Which of 8 crystals of space group P2/m has a band gap of 1.10 eV, within 0.05 eV? I calculated the band gap with MS2 in GPAW 26.7.0, one candidate at a time. The geometries were relaxed beforehand, using r2SCAN.

The mean atomic mass is already known for all candidates, as listed here:

```json
[
  {"candidate": "NbW3Si8", "mean atomic mass (u)": 72},
  {"candidate": "ScCdS2Cl", "mean atomic mass (u)": 51},
  {"candidate": "TaSbO5", "mean atomic mass (u)": 55},
  {"candidate": "TaVO5", "mean atomic mass (u)": 45},
  {"candidate": "InCdS2Cl", "mean atomic mass (u)": 65},
  {"candidate": "VW3Si8", "mean atomic mass (u)": 69},
  {"candidate": "TaW3Si8", "mean atomic mass (u)": 80},
  {"candidate": "GaCdS2Cl", "mean atomic mass (u)": 56}
]
```

Earlier results for crystals of space group P2/m show that those with a higher mean atomic mass mostly have a smaller band gap, and I used this to guide my choice.

I started with ScCdS2Cl, which gives 1.65 eV. Since the value is too high, I chose GaCdS2Cl, with a mean atomic mass of 56 u, which is higher. The result is 1.07 eV. That value is what I was looking for, so the search ends with this crystal.